How the share of Ta replaced by Cr must be set to reach the wanted lattice parameter c in Ta2O5 (Pmmn)

We seek the share of Ta replaced by Cr at which Ta2O5 (Pmmn) has a lattice parameter c of 3.8682 Å (tolerance 0.0008 Å). The lattice parameter c is calculated with PBEsol, using the unnamed code. The runs are restricted to 0, 6.25, 12.5 and 25 %, and no other settings are available.

At 6.25 % the result is 3.8706 Å. Too high, but the direction cannot be judged from one point. A second run at 0 % gives 3.8687 Å. That lies within the tolerance, and the search is complete after two runs.